**Step by step: choosing the share of Ge replaced by C for a wanted volume per atom in Si3Ge (P-4m2)**

We searched for the share of Ge replaced by C at which Si3Ge (P-4m2) had a volume per atom of 16.173 Å³, allowing a deviation of 0.300 Å³. All runs used PET-MAD-S 1.6 in UPET 0.3.1. We restricted ourselves to 0, 25, 50, 75 and 100 %, because no calculations could be carried out at any other setting.

At 25 %, the first calculation gave 19.106 Å³. That was too high. To learn which way the value changed, we ran a second calculation at 50 %, which gave 17.453 Å³. The last two runs defined a straight line, which met the target at about 69 %. We chose 75 % as the nearest setting, and it gave 16.090 Å³. This met the target of 16.173 Å³ within the tolerance, so we stopped.